# A crystal with a given effective electron mass among crystals of three elements

The aim is to find, among 11 crystals of three elements, one with an effective electron mass of 0.66 mₑ ± 0.03 mₑ. Candidates are calculated one by one with HSE06 in the unnamed plane-wave code. The geometries used here come from a prior r2SCAN relaxation. The band gap of each candidate is known from earlier calculations:

```
candidate  structure  band gap (eV)
Li2SnF6         P321            7.9
Zn3HgS4         P3m1            1.9
Li2SiF6         P321           11.0
Hf3SnO8         Cmmm            3.7
In4AsP3          R3m            1.0
Ga4AsP3          R3m            2.0
Hf3TiO8         Cmmm            3.2
MgCdO2        P4/nmm            2.2
Al4AsP3          R3m            2.0
Li2PbF6         P321            5.5
B4AsP3           R3m            1.8
```

Earlier data on crystals of three elements show a trend. A larger band gap mostly comes with a larger effective electron mass.

First candidate: MgCdO2. Result: 0.28 mₑ. To bring the value up, a crystal with a larger band gap is chosen. This is Li2PbF6 (5.5 eV), which gives 0.94 mₑ. From a straight line through the last two points, the target lies near a band gap of 4.1 eV. We take Hf3SnO8, at 3.7 eV, and get 0.64 mₑ. This crystal is the one that was looked for.